**Search for the biaxial strain in its plane that gives HfTe2 (single layer) a target mean nearest-neighbour distance**

The biaxial strain in its plane is to be found at which HfTe2 (single layer) has a mean nearest-neighbour distance of 2.928 Å, within 0.001 Å. Calculations are done with PBE in CP2K 2026.2. Runs can be performed at the following settings only: 0, +1, +2 and +3 %.

The search begins at 0 %, which gives 2.903 Å. The value so far is too low. Since stretching a crystal usually moves its atoms apart, +1 % was run next. It gave 2.911 Å.

A straight line through the last two runs reaches the target at about +3.1 %. The nearest available setting, +3 %, gives 2.928 Å. This is within the tolerance of the target, and the search ends.